To determine the strain along [11-20] under uniaxial stress at which Sc2GaInO6 (R3) attains a band gap of 3.15 eV, within 0.01 eV, a series of LDA calculations was carried out in SIESTA 5.4.2. Before the calculations, the structures were relaxed with PBEsol. Only the settings -2.4, -1.2, 0, +1.2 and +2.4 % can be examined, as the runs are restricted to these values.

The search begins at 0 %, where the value is 3.22 eV. The value is too high, but the direction of the required change is not yet known. A calculation at −2.4 % gives 3.25 eV. The previous step went the wrong way, so the setting was moved in the opposite direction, to +1.2 %, where the value is 3.15 eV. The result of 3.15 eV at +1.2 % lies within the tolerance, and the search ends after three runs.